**Finding the pressure that gives Ba2ZrTiO6 (Fm-3m) a chosen density**

The question is which pressure brings the density of Ba2ZrTiO6 (Fm-3m) to 6.141 g/cm³, within 0.030 g/cm³. Runs with SevenNet-l3i5 in SevenNet 0.13.0 are used to find it. Only the settings 0, 5, 10, 15 and 20 GPa are accessible in the calculations.

At 0 GPa, the result is 5.961 g/cm³. The value obtained so far was too low. It is known that pressure raises the density. The next run therefore used 10 GPa, on the side this points to. It gave 6.310 g/cm³.

Drawing a straight line through the last two points places the target near 5.2 GPa. At 5 GPa, the nearest setting, the result is 6.143 g/cm³. This result lies within the tolerance, so the search ends here.